Selecting from crystals that contain scandium by transverse speed of sound

Among 10 crystals that contain scandium, we look for one with a transverse speed of sound of 3.9 km/s, within 0.1 km/s. Each candidate is calculated in turn, using HSE06 in the unnamed code.

The candidates and their known mean atomic masses are as follows.

```
candidate          mean atomic mass (u)
Sc3CoCu2 (P-3m1)                  53.48
ScCo (CsCl type)                  51.94
Sc3ZnO (Pm-3m)                    43.25
Mg2Sc6N (Fm-3m)                   36.93
ScAuO2 (R-3m)                     68.48
ScSiO (R-3m)                      29.68
MgSc3O (Pm-3m)                    35.03
Sc2InCu3O6 (C2/m)                 40.95
Sc2O3 (Pnma)                      27.58
Mg2Sc6O (Fm-3m)                   37.15
```

Among crystals that contain scandium, a higher mean atomic mass has mostly gone together with a lower transverse speed of sound in earlier results, and we use this to choose.

We calculate Mg2Sc6N first and obtain 4.1 km/s. The value exceeds the target, so we turn to a crystal with a higher mean atomic mass. For Sc2InCu3O6, at 40.95 u, the result is 2.9 km/s. The linear estimate from the last two results places the target near a mean atomic mass of 37.60 u. The closest remaining candidate is Mg2Sc6O, at 37.15 u, which yields 4.0 km/s. This result is within the tolerance of the target value, so the search stops, having needed three runs.